Which of these 10 antimony-doped crystals reaches a change in volume per atom of -0.87 % (within 0.09 %)? We check one candidate after another with r2SCAN calculations in the unnamed plane-wave code.

We start from the distance to the site's neighbours of the candidates, which earlier calculations have already provided.

| candidate | crystal structure | defect | mean distance to neighbours (Å) |
|---|---|---|---|
| Mg2PN3 | Cmc2_1 | Sb-doped, cell of 48 atoms | 2.4154 |
| Li2MgBi | P4/mmm | Sb-doped, cell of 32 atoms | 3.0496 |
| Zr3Ti3SiGe2 | P-62m | Sb-doped, cell of 54 atoms | 2.8788 |
| InN | wurtzite | Sb-doped, cell of 36 atoms | 2.6241 |
| MnCo2Si | Heusler | Sb-doped, cell of 32 atoms | 2.5135 |
| Si4GeSn2C5 | Cm | Sb-doped, cell of 36 atoms | 2.1816 |
| Co2NiSi6 | P-3m1 | Sb-doped, cell of 36 atoms | 2.4152 |
| ZnSiP2 | I-42d | Sb-doped, cell of 40 atoms | 2.6751 |
| OsAs2 | Pnnm | Sb-doped, cell of 24 atoms | 2.5857 |
| TiSiC2 | R3m | Sb-doped, cell of 28 atoms | 2.1269 |

To choose among the candidates, we lean on earlier results for antimony-doped crystals. In those, a larger distance to the site's neighbours mostly came with a smaller change in volume per atom.

First up is Sb-doped InN, with a change in volume per atom of 5.03 %. To bring the value down, we choose a crystal with a larger distance to the site's neighbours, namely Sb-doped Zr3Ti3SiGe2 (2.8788 Å). The result is 0.76 %. Drawing a straight line through the last two points, the target should be near a distance to the site's neighbours of 2.9760 Å. We take Sb-doped Li2MgBi (3.0496 Å), the nearest one left, and get -0.85 %. So this crystal matches within the tolerance, and the search stops here.